The volume per atom of Al2GaIn4P7 (R3m) depends on the strain along [11-20] under uniaxial stress. Runs with SevenNet-0+D3(BJ) in SevenNet 0.13.0 are used to find where it comes to 23.33 Å³, within 0.03 Å³. Runs can only be done at -3, -1.5, 0, +1.5 and +3 %. Nothing in between is available.

A first run at 0 % gives a value of 23.10 Å³. We know that stretching a crystal usually gives it more volume. With the value so far too low, the next setting to try is +1.5 %. It gives 23.22 Å³.

A straight line through the last two runs reaches the target at about +2.9 %. The nearest available setting is +3 %, which gives 23.32 Å³. That is close enough to the target of 23.33 Å³, so the search stops here after three runs.